At which pressure does the band gap of KNaO (half-Heusler) reach 2.146 eV within 0.050 eV? Determined by calculations with PBE+D3(BJ) in CP2K. Only the settings 0, 5, 10, 15 and 20 GPa are available for runs.

Run 1 at 0 GPa: 1.824 eV. The first run used the extreme setting, and its value was too low, so only settings on one side remain. Next is 10 GPa, giving 2.442 eV.

A straight line through the last two runs reaches the target at about 5.2 GPa. The nearest available setting, 5 GPa, gives 2.179 eV. The search is complete after three runs, as this result lies within tolerance.